### Dependence of the distance to the site's neighbours of Ge4Sn (C2/m) on share of Ge replaced by P

The question is which share of Ge replaced by P gives Ge4Sn (C2/m) a distance to the site's neighbours of 2.487 Å, allowing 0.004 Å. It is settled by PBE calculations in CP2K. Calculations are available only at the following settings: 0, 4.17, 6.25 and 12.5 %.

The first run, at 4.17 %, gives 2.534 Å. This is too high. A single run does not show which way to go, so a second run is made at 0 %. It gives 2.568 Å. On a straight line through the previous two results the target falls at about 9.9 %. Running at 12.5 %, the nearest setting, gives 2.485 Å. 12.5 % is the answer: it gives 2.485 Å, close enough to 2.487 Å, after three runs.